We look for the biaxial strain in the (001) plane that brings the volume per atom of TiNb2Re (P2/m) to 16.895 Å³ (tolerance 0.040 Å³), calculating with PBE in CP2K. Keep in mind that runs are restricted to -2.4, -1.2, 0, +1.2 and +2.4 %.

The first run, at 0 %, gives 16.695 Å³. We are too low at the moment. Since stretching a crystal usually gives it more volume, +1.2 % is the sensible next step. It comes out at 16.900 Å³. That matches 16.895 Å³ within the tolerance, so no more runs are needed.